# Searching crystals that contain vanadium for a target volume per atom

The question here is which of 11 crystals that contain vanadium has a volume per atom of 11.5 Å³, within 0.2 Å³. We calculate the volume per atom one candidate at a time, with r2SCAN in the unnamed code. For every candidate the mean atomic mass is known in advance, as shown here.

\begin{tabular}{lrr}
\hline
candidate & structure & mean atomic mass (u) \\
\hline
V3Ir4W & Imm2 & 138.2 \\
TiTaVC2 & R3m & 60.8 \\
HfVWC2 & R3m & 87.5 \\
VGe & P2\_13 & 61.8 \\
NbVRu2N4 & Cm & 50.3 \\
VPt3 & Cu3Au type & 159.0 \\
Nb2VNi & Ama2 & 73.9 \\
VCu3O4 & I-42m & 38.2 \\
TaVC2 & P4/mmm & 64.0 \\
NbVC & I-4m2 & 52.0 \\
V2Fe2BiSb & P-4m2 & 90.7 \\
\hline
\end{tabular}

Among crystals that contain vanadium, a higher mean atomic mass has mostly gone with a larger volume per atom in earlier results, and the search uses this to choose candidates.

We start with V2Fe2BiSb, which gives 16.4 Å³.

Above target. Going to a lower mean atomic mass, we calculate VCu3O4 (38.2 u) and get 11.5 Å³.

The result lies within the tolerance, which makes this crystal the answer.